We calculate the longitudinal speed of sound of InAs (zinc blende) with PBEsol in Quantum ESPRESSO 7.5 at several values of the share of In replaced by B, and stop when it reaches 4.987 km/s within 0.200 km/s. We restrict the search to 0, 25, 50, 75 and 100 %, since the setup allows runs at these settings only.

The first run, at 25 %, gives 4.421 km/s.
Since the value is too low and one point gives no direction, we make a second run at 75 %. It yields 5.907 km/s.
A linear estimate from the last two runs puts the target near 44 %. We run the nearest available setting, 50 %, and get 4.972 km/s.
The result matches 4.987 km/s within the tolerance, and the search stops after three runs.